Among 13 crystals of space group C2/m, which has a formation energy of −1.38 eV/atom? We accept a deviation of 0.08 eV/atom. The formation energy comes from PBEsol calculations in VASP, one candidate at a time.

Earlier calculations give the mean nearest-neighbour distance of each candidate:

```
candidate  mean nearest-neighbour distance (Å)
Hg2Pb3Se5                                2.907
Ni3Sn4                                   2.570
HfTi2RuO8                                1.966
MnCr2O4                                  1.972
LiInSe                                   2.536
CuSn3                                    2.780
Hf5C5O2                                  1.924
CoCu                                     2.409
Fe5Ni                                    2.428
InCuF4                                   2.045
Al3In5P8                                 2.566
Al3Ag                                    2.750
Co2NiSi6                                 2.294
```

In crystals of space group C2/m, a larger mean nearest-neighbour distance tends to come with a higher formation energy. Earlier results show this, and it steers the next pick. The first candidate is CoCu. Its formation energy comes out as 0.14 eV/atom. Since the value is too high, the next candidate has a smaller mean nearest-neighbour distance. That is Hf5C5O2, with 1.924 Å. Its result is −1.36 eV/atom. That matches the target of −1.38 eV/atom. The search ends here.